This search aimed to find the share of Hf replaced by Ti that brings the mean nearest-neighbour distance of La2Hf2O7 (Fd-3m) to 2.057 Å, within 0.003 Å. All runs used PBEsol in VASP. Runs were only possible at 0, 25, 50, 75 and 100 %.

The first run, at 75 %, gave 2.063 Å.

Because the value was too high and one run gave no direction, we made a second run at 50 %. It came out at 2.081 Å.

The step had gone in the wrong direction, so we tried 100 % on the other side. The result was 2.055 Å.

This was close enough to 2.057 Å, which ended the search after three runs.

Interpolating between the runs put the exact value of 2.057 Å at about 93.8 %.